## Searching films with (110) faces for a given ionisation energy

Which of 13 films with (110) faces has an ionisation energy of 6.691 eV, within 0.100 eV? To answer this, the candidates are calculated one at a time with HSE06 in VASP. These calculations start from structures relaxed with PBEsol. Below, the band gap of each candidate is given. All values stem from earlier calculations.

| candidate | crystal structure | film | band gap (eV) |
|---|---|---|---|
| LiTeH(110) | Pmc2_1 | 11.2 Å | 3.257 |
| YScN2(110) | P4/mmm | 9.4 Å | 1.065 |
| Sb4Te3Se3(110) | P-1 | 14.0 Å | 0.727 |
| CuInS2(110) | I-42d | 7.8 Å | 1.763 |
| SrO(110) | rock salt | 5.4 Å | 2.060 |
| TiSnS4(110) | Imma | 5.0 Å | 1.601 |
| GaSb(110) | zinc blende | 10.8 Å | 1.068 |
| CdSe(110) | zinc blende | 6.4 Å | 2.420 |
| BaTe(110) | rock salt | 14.7 Å | 2.028 |
| BeTe(110) | zinc blende | 7.9 Å | 2.543 |
| Cu5Br2Cl3(110) | – | 9 Å, Br at the surface | 2.561 |
| ZnCdTe2(110) | I-42d | 11.1 Å | 2.362 |
| ZnS(110) | zinc blende | 9.5 Å | 3.667 |

Among films with (110) faces, the band gap and the ionisation energy mostly rise together. So a larger band gap points to a higher ionisation energy. This guides the next choice.

The search starts with GaSb(110). It gives 4.869 eV. Since this is too low, Cu5Br2Cl3(110) is chosen next. Its band gap, 2.561 eV, is larger. It gives 6.235 eV. A linear estimate from the last two results places the target near a band gap of 3.059 eV. The closest remaining candidate is LiTeH(110) (3.257 eV). It gives 5.526 eV. The value for LiTeH(110) does not follow the rule of thumb. It moved away from the target. Other factors besides the band gap matter. The search continues. A result that low called for a larger band gap. The next candidate, ZnS(110), with a band gap of 3.667 eV, gave 6.733 eV. This crystal is the one sought. The search took four runs.